The density of ZrHfNb2N4 (Pmm2) depends on the biaxial strain in the (001) plane. Target: 9.743 g/cm³, tolerance 0.030 g/cm³. Each run is an r2SCAN calculation in VASP 6.6.1. The calculations cover -2, -1, 0, +1 and +2 %. No other settings are available.

The first run is at 0 %. It gives 9.474 g/cm³.

Current result: too low. From physics, stretching a crystal usually lowers its density. So the search moves to −2 %. Result: 9.745 g/cm³.

The target was 9.743 g/cm³. This result is within the tolerance, so the search stops.

For reference, interpolation puts exactly 9.743 g/cm³ at about −1.99 %.